A search through crystals of space group I4/mmm that contain nickel for a specific maximum zone-centre phonon frequency without LO shift

We have 9 crystals of space group I4/mmm that contain nickel and want the one whose maximum zone-centre phonon frequency without LO shift is 282.5 cm⁻¹, give or take 7.0 cm⁻¹. Each candidate is calculated separately with PET-OMat-S in UPET.

For each candidate the mean atomic mass is already available:

| candidate | mean atomic mass (u) |
|---|---|
| Co4NiSi10 | 38.4 |
| Al2Ni5Pd | 56.7 |
| FeNi2 | 57.7 |
| V3Ni2 | 54.0 |
| NiAgSn | 95.1 |
| Ni2W | 100.4 |
| NiAuSn | 124.8 |
| NiCuSn | 80.3 |
| Ni3Ru2Si10 | 43.9 |

Earlier results for crystals of space group I4/mmm that contain nickel show that those with a higher mean atomic mass mostly have a lower maximum zone-centre phonon frequency without LO shift. That is a useful guide when choosing the next candidate. The calculation for Al2Ni5Pd, the first candidate, gives 347.3 cm⁻¹. To bring the value down, the next candidate needs a higher mean atomic mass. That is NiCuSn, with 80.3 u, which gives 226.3 cm⁻¹. We are below the target, so I chose FeNi2, which has a lower mean atomic mass (57.7 u). The calculation gives 280.8 cm⁻¹. So this crystal is the one, found after three runs.